So, for SrHfO3 (Pnma): which share of Hf replaced by Nb brings its formation energy to -2.80 eV/atom, to within 0.03 eV/atom? We'll work it out with SevenNet-0, using SevenNet 0.13.0. Keep in mind that the choices are 0, 25, 50, 75 and 100 %. We can't do a run at any other setting.

Starting at 50 %, we get -3.07 eV/atom. The value is below the target, but one run doesn't tell us which way to move. At 25 % we get -3.25 eV/atom. The last change went the wrong way. On the other side, at 100 %, we get -2.80 eV/atom. That's within the tolerance of the target, so we can stop here.

All the runs we just went through are collected below, in the order they were made.

\begin{tabular}{lr}
\hline
share replaced (\%) & formation energy (eV/atom) \\
\hline
50 & -3.07 \\
25 & -3.25 \\
100 & -2.80 \\
\hline
\end{tabular}